A survey of films that contain hafnium in search of a wanted density of states near the Fermi level

Suppose we need a crystal with a density of states near the Fermi level of 0.18 states/eV per atom, within 0.01 states/eV per atom, from a set of 9 films that contain hafnium. Calculations with PBEsol in the unnamed code are done for one candidate after another.

We begin from the mean nearest-neighbour distance of each candidate, known from earlier calculations and shown in the table below.

| candidate | crystal structure | film | mean nearest-neighbour distance (Å) |
|---|---|---|---|
| Hf5In4Sn6(0001) | – | 13 Å, In at the surface | 2.9411 |
| HfGe2(100) | – | 8 Å, Ge at the surface | 2.6242 |
| ZrHfCO(11-20) | R3m | 8.1 Å | 2.1767 |
| Zr2HfN3(010) | Immm | 6.8 Å | 2.1990 |
| HfPtGe2(010) | Pmn2_1 | 11.5 Å | 2.6026 |
| Hf2CN(10-10) | P-3m1 | 8.2 Å | 2.2148 |
| HfTiSi4(110) | F222 | 4.2 Å | 2.4552 |
| HfTi2NbN4(010) | C2/m | 4.6 Å | 2.0756 |
| HfB2(10-11) | P6/mmm | 14.9 Å | 2.0095 |

The choice is guided by a trend seen in earlier results for films that contain hafnium: a larger mean nearest-neighbour distance mostly comes with a higher density of states near the Fermi level.

1. We begin with HfPtGe2(010), which gives 0.53 states/eV per atom.
2. The value lies above the target, so the next candidate should have a smaller mean nearest-neighbour distance. We choose HfB2(10-11) (2.0095 Å) and obtain 0.18 states/eV per atom.

It matches the target of 0.18 states/eV per atom, and the search stops with this crystal.